The task is to find a pressure for BeSO4 (I-4). At that pressure, the volume per atom should be 10.99 Å³, within 0.10 Å³. Calculations with PBE in VASP 6.6.1 answer this. The settings at which a calculation may be performed are restricted to 0, 2, 4, 6 and 8 GPa.

The first run is at 0 GPa. It gives 12.31 Å³. So far the result was too high. It is known that pressure lowers the volume per atom. That pointed to 4 GPa as the next setting. The run gave 11.04 Å³. This is within the tolerance. The search ends here.